# Search over pressure for a target volume per atom in BaLiLaTeO6 (F-43m)

Calculations with r2SCAN in VASP were used to establish at which pressure the volume per atom of BaLiLaTeO6 (F-43m) comes to 12.023 Å³, with a tolerance of 0.060 Å³. The runs are restricted to the settings 0, 4, 8 and 16 GPa.

The first setting tested was 0 GPa, giving 12.761 Å³. It is known that pressure lowers the volume per atom. Because the current value is too high, 8 GPa was chosen next, and it yielded 12.037 Å³. The target of 12.023 Å³ is thereby met within the tolerance, and the search was stopped.